This section seeks the thickness of a hydrogen-capped film with (110) faces for which SiGe (zinc blende) attains an ionisation energy of 4.47 eV, allowing a deviation of 0.02 eV. The ionisation energy is calculated with PBE using VASP 6.6.1. Structural relaxation had been carried out beforehand with PBEsol, and the resulting structures were used without further change. Runs were possible at 3.9, 7.8, 11.7 and 15.7 Å only, and the discussion below is confined to these settings.

At 15.7 Å, the initial calculation yields a value of 4.42 eV. An extreme setting was chosen for the first run, and the result falls short of the target. Consequently the search is confined to one side of the range. The next run, at 7.8 Å, returns 4.56 eV.

With the target bracketed by the runs at 7.8 Å and 15.7 Å, the next setting, 11.7 Å, is taken from between them. It yields 4.46 eV. With this result, the target of 4.47 eV is met within the tolerance, and the search concludes after three runs.

The entries below correspond to the runs just described and are given in the order of execution.

| thickness (Å) | ionisation energy (eV) |
|---|---|
| 15.7 | 4.42 |
| 7.8 | 4.56 |
| 11.7 | 4.46 |